The biaxial strain in the (0001) plane at which the density of HfTa2Nb2C5 (R-3m) reaches 11.9 g/cm³, within 0.1 g/cm³, is determined from PBE calculations performed with Quantum ESPRESSO. The search was confined to the discrete settings -4.5, -3, -1.5 and 0 %.

An initial run at 0 % yields 11.4 g/cm³.

Because stretching a crystal usually lowers its density and the current value was too low, −1.5 % was chosen for the next run, giving 11.6 g/cm³.

Since the target has not yet been reached, the setting is moved further in the same direction to −4.5 %, where 12.1 g/cm³ is obtained.

From a straight line through the two most recent results, the target is expected at about −3.3 %. At −3 %, the nearest available setting, 11.8 g/cm³ is obtained.

This result is within the tolerance, so the search was concluded.